Crystals that contain aluminium: looking for a chosen transverse speed of sound

Among 12 crystals that contain aluminium I want to find one with a transverse speed of sound of 5.719 km/s, within 0.200 km/s. The transverse speed of sound is computed with PBEsol in Quantum ESPRESSO for one candidate after another.

The following table gives the mean atomic mass of the candidates, which is known beforehand.

```
candidate         structure  mean atomic mass (u)
Al4Sb3P               P-43m                 63.02
LiAlAu2             Heusler                106.97
Ba2NbAlO6             Fm-3m                 49.05
AlGaO3     cubic perovskite                 28.94
Al3As2P                P3m1                 43.63
Al3P2N                I-4m2                 26.15
TiAl3N4               Pm-3m                 23.11
Al3BP2N2              P-4m2                 22.71
AlRh7                 Fm-3m                 93.42
YAl3N4                 Cmmm                 28.23
Al4RuOs                Cmmm                 66.54
ScAl5N6                C2/m                 21.99
```

I rely on a pattern seen earlier for crystals that contain aluminium: those with a higher mean atomic mass mostly show a lower transverse speed of sound.

For AlGaO3, the first candidate, I find 3.795 km/s. Too low, then. I move to ScAl5N6, whose mean atomic mass is lower at 21.99 u, and get 6.916 km/s. A straight line through the last two results puts the target at a mean atomic mass of about 24.66 u. Of the crystals left, Al3P2N comes nearest, at 26.15 u, and it gives 4.529 km/s. The value falls short, so I look for a lower mean atomic mass and pick Al3BP2N2, at 22.71 u. Its result is 5.623 km/s. This is close enough to the target of 5.719 km/s, so I stop here with this crystal after four runs.